### Finding a given minimum direct gap within sheets that contain tin

Among 11 sheets that contain tin, one with a minimum direct gap of 0.304 eV, within 0.030 eV, is sought. Each candidate gets a separate PBE+D3(BJ) calculation in GPAW 26.7.0.

From earlier calculations, the candidates have the following mean nearest-neighbour distances:

```
candidate                      form  mean nearest-neighbour distance (Å)
HfSn3Se8               single layer                                 2.71
Sn2SeS3                    3 layers                                 2.60
ZrSn3Se8                   2 layers                                 2.70
SiSnSe2S2              single layer                                 2.44
Sn4TeSe4S3                 2 layers                                 2.67
SnSeS       turned 180°, Se over Sn                                 2.64
Zr2PtSnS8              single layer                                 2.47
ZnSnTe2     turned 180°, Te over Te                                 2.71
ZrSn3S8                    2 layers                                 2.57
HfSn2Se6               single layer                                 2.70
Pt2SnSe5S              single layer                                 2.50
```

Among sheets that contain tin, earlier results link a larger mean nearest-neighbour distance to a smaller minimum direct gap in most cases. The search uses this.

1. The first candidate is SnSeS, with a minimum direct gap of 1.090 eV.
2. Above the target. Next is HfSn3Se8, whose mean nearest-neighbour distance is larger at 2.71 Å, giving 0.318 eV.

This is the crystal the search was looking for.